Wanted is the biaxial strain in the (001) plane at which the basal-plane lattice thermal conductivity at 300 K of AlInAs2 (P-4m2) comes to 19.0 W/(m K), give or take 0.3 W/(m K). The answer comes from calculations with PET-OMat-S+D3(BJ) in UPET. The available settings are limited to -3.6, -2.4, -1.2 and 0 %.

The first run, at −3.6 %, gives 17.0 W/(m K). The first run used an end setting. Its result is too low. So the remaining candidates all lie on one side. The run at −2.4 % comes next. It yields 18.9 W/(m K). This matches the target of 19.0 W/(m K) within the tolerance. The search stops here.